### Selecting from crystals of space group P4/mmm that contain oxygen by band gap

One at a time, 8 crystals of space group P4/mmm that contain oxygen are calculated with rev-vdW-DF2 in CP2K 2026.2 until one has a band gap of 1.9 eV, within 0.1 eV. Relaxation of the structures was done separately, with r2SCAN.

Each candidate comes with a known mean atomic mass, listed below.

```json
[
  {"candidate": "Sr2TaAlO6", "mean atomic mass (u)": 47.9},
  {"candidate": "Zr3HfO8", "mean atomic mass (u)": 48.3},
  {"candidate": "Ba2HfTiO6", "mean atomic mass (u)": 59.7},
  {"candidate": "Sr3Zr2HfO9", "mean atomic mass (u)": 51.2},
  {"candidate": "Ba2ZrTiO6", "mean atomic mass (u)": 51.0},
  {"candidate": "Ba2ScNbO6", "mean atomic mass (u)": 50.9},
  {"candidate": "Ba2SrHf3O9", "mean atomic mass (u)": 69.4},
  {"candidate": "NaLaTi2O6", "mean atomic mass (u)": 35.4}
]
```

The choice is guided by earlier results for crystals of space group P4/mmm that contain oxygen: where the mean atomic mass is higher, the band gap is mostly larger as well.

Calculated first, Ba2HfTiO6 gives 2.3 eV. The value is too high, so Sr3Zr2HfO9 is tried next for its lower mean atomic mass of 51.2 u. It gives 3.4 eV. The result for Sr3Zr2HfO9 moved away from the target, against the rule of thumb, so the mean atomic mass is not all that counts. The search goes on. Since we are above the target, we look for a lower mean atomic mass. For NaLaTi2O6 it is 35.4 u, and the result is 1.9 eV. That meets the target of 1.9 eV, and the search stops after three runs.